We run VASP with mBJ at several values of the biaxial strain in the (0001) plane until the band gap of Si5Sn (P3m1) lies within 0.01 eV of 0.70 eV. Before these calculations, we relax the crystal structures with PBE. The setup permits runs at -1, -0.5, 0, +0.5 and +1 %. No intermediate or further settings enter the calculation.

Starting at −1 %, we find 0.46 eV. The value from the first run is too low. That run used an extreme setting, so the search moves to the one side left open and tries 0 %. The result is 0.59 eV. Drawing a straight line through the last two results, we expect the target at about +0.85 %. The run at +1 %, the nearest setting, yields 0.70 eV. This is close enough to the target of 0.70 eV, and the protocol ends after three runs.